### Looking through films with (100) faces for a given ionisation energy

The goal is an ionisation energy of 5.622 eV, within 0.200 eV, found among 16 films with (100) faces. The ionisation energy of each candidate is calculated in turn with r2SCAN in VASP.

We have the mean nearest-neighbour distance for all candidates from earlier calculations. They are listed here.

```
candidate         crystal structure    film  mean nearest-neighbour distance (Å)
CuBiSeO(100)                 P4/nmm   3.9 Å                                2.224
TiO2(100)                    rutile  11.5 Å                                1.883
Ga3In2SbAs4(100)              I-4m2   8.4 Å                                2.520
Ga2In3P5(100)                    C2   4.5 Å                                2.385
HfO2(100)                  P4_2/nmc   7.1 Å                                2.004
YSc4N5(100)                    C2/m  18.6 Å                                2.175
MgSb2O6(100)               P4_2/mnm   4.7 Å                                1.930
In3SbAs2(100)                 I-4m2   8.8 Å                                2.666
Sr2HfSnO6(100)                 I4/m   5.7 Å                                2.083
Ga5As3P2(100)                  Imm2   5.9 Å                                2.376
Pb4Te3S(100)                   C2/m   7.3 Å                                2.946
ZrSeO(100)                   P4/nmm   3.6 Å                                2.327
Sr2MgWO6(100)                  I4/m   5.6 Å                                1.953
Sc2GeTe4(100)                 I-4m2   5.8 Å                                2.777
SnSiO4(100)                 P-42_1m   9.1 Å                                1.751
ScIn2N3(100)                 Cmc2_1  16.0 Å                                2.105
```

In earlier results for films with (100) faces, the ionisation energy was mostly lower where the mean nearest-neighbour distance was larger. This helps decide which candidate to try.

1. The search opens with YSc4N5(100), whose ionisation energy is 3.884 eV.
2. That is below the target. A crystal with a smaller mean nearest-neighbour distance should help, so SnSiO4(100) (1.751 Å) is next, giving 7.713 eV.
3. Drawing a straight line through the last two results, the target should lie near a mean nearest-neighbour distance of 1.983 Å. The closest remaining candidate is HfO2(100) (2.004 Å), which gave 6.120 eV.
4. By a linear estimate, the target needs a mean nearest-neighbour distance of about 2.083 Å. Among the remaining crystals, Sr2HfSnO6(100) is closest at 2.083 Å. Its result is 5.626 eV.

Found it after four runs. The search ends.